For AgSbS2 (Pmmm), we searched for the biaxial strain in the (001) plane that brings the volume per atom to 24.45 Å³, allowing a deviation of 0.04 Å³, using PBEsol as implemented in VASP. Runs are available at 0, +0.8, +1.6 and +2.4 % and at no other settings.

Beginning at +1.6 %, we find 24.21 Å³.

The value so far is too low. Since stretching a crystal usually gives it more volume, the next run moved to +2.4 %, which gave 24.44 Å³.

This is close enough to 24.45 Å³ to satisfy the tolerance, and the search stops at this point.